Which of 13 crystals that contain zirconium has a maximum zone-centre phonon frequency without LO shift of 575.65 cm⁻¹, within 20.00 cm⁻¹? We calculate the maximum zone-centre phonon frequency without LO shift with PET-OMat-S in UPET, one candidate at a time. The table lists the volume per atom of every candidate, taken from earlier calculations.

```
candidate   structure  volume per atom (Å³)
ZrMoS4           Cmmm                 21.19
ZrHfNi6         P-6m2                 12.95
ZrWC2          P4/mmm                 11.56
ZrTa6C7          R-3m                 11.45
ZrHfTi2Si8       C222                 15.40
ZrFe2O4        spinel                 12.55
ZrHfSi4N6        P3m1                 10.64
Zr5TiN6          C2/m                 11.77
ScZrHf2          Pmm2                 22.91
Zr4Si7Ge           C2                 16.95
ZrNiSi2        Pmn2_1                 14.48
KLiZrN2         P-4m2                 17.88
ZrV4N5           R-3m                  9.43
```

For crystals that contain zirconium, earlier results link a larger volume per atom to a lower maximum zone-centre phonon frequency without LO shift in most cases. We let this steer the search. We start with Zr4Si7Ge, whose maximum zone-centre phonon frequency without LO shift comes out at 341.33 cm⁻¹. The value is too low. Next comes Zr5TiN6, whose volume per atom of 11.77 Å³ is smaller, and it gives 514.67 cm⁻¹. A straight line through the last two results puts the target at a volume per atom of about 9.95 Å³. Of the candidates left, ZrV4N5 comes nearest (9.43 Å³), and it gives 588.80 cm⁻¹. The result lies within the tolerance of the target, which makes this the crystal we seek.